At which biaxial strain in its plane does the mean nearest-neighbour distance of CoCl2 (single layer) reach 2.4606 Å, within 0.0020 Å? Calculations with r2SCAN in the unnamed code answer this. Runs can only be done at 0, +1.2, +2.4 and +3.6 %. Nothing in between is available.

The first run, at 0 %, gives 2.4369 Å. So far the result is too low. It is known that stretching a crystal usually moves its atoms apart. This points to +1.2 % as the next setting, and it gives 2.4480 Å.

Joining the last two results by a straight line gives about +2.6 % for the target. At +2.4 %, the nearest setting, the result is 2.4596 Å. This meets the target: at +2.4 %, the value is 2.4596 Å.